## Finding a crystal with a chosen ionisation energy among films that contain gallium

The question is which of 14 films that contain gallium has an ionisation energy of 4.92 eV, to within 0.07 eV. To answer it, we calculate the ionisation energy candidate by candidate, using TPSS in VASP 6.6.1. Keep in mind that the structures were first relaxed with PBEsol, and only then were the values calculated with another method. The table below lists the band gap for each candidate, taken from earlier calculations.

```
candidate            crystal structure                    film  band gap (eV)
Al2GaAs3(100)                    I-4m2                   8.0 Å          1.128
GaInO3(001)                       C2/m                  11.8 Å          0.753
GaIn4Sb2P3(11-20)                  R3m                   6.4 Å          0.413
Ga3InSbAs3(010)                     Cm                  10.4 Å          0.690
Ga3In2As4P(100)                  I-4m2                   6.1 Å          0.229
InGaZnO4(11-20)                    R3m                   8.3 Å          1.545
ScAlGaN3(110)                     I4mm                   8.6 Å          1.681
GaAlP2(11-20)                     P3m1                   7.7 Å          1.873
Al3Ga2As3P2(100)                  Imm2                   7.9 Å          1.126
Al2Ga4SbAsP4(11-20)                  –  8 Å, As at the surface          1.028
AlGaO3(11-20)                      R3m                  10.8 Å          2.458
AlGa2In2P5(010)                   Imm2                   7.9 Å          1.176
GaN(10-10)                           –  8 Å, Ga at the surface          1.685
Ga2InN3(100)                    Cmc2_1                   5.0 Å          1.272
```

Here is a helpful pattern from earlier results: among films that contain gallium, the band gap and the ionisation energy mostly rise together. So we let the band gap guide our choice. Our first candidate, Al2GaAs3(100), gives 5.28 eV. The value is above the target. We move to a smaller band gap and pick GaInO3(001), with 0.753 eV, which gives 6.53 eV. This time the rule of thumb did not work: the result for GaInO3(001) moved away from the target. Other things besides the band gap matter, and the search goes on. Since the result is too high, the next candidate should have a smaller band gap. We take Ga3In2As4P(100) (0.229 eV) and get 4.89 eV. This is the one we were after, with the target of 4.92 eV met, and the search ends after three runs.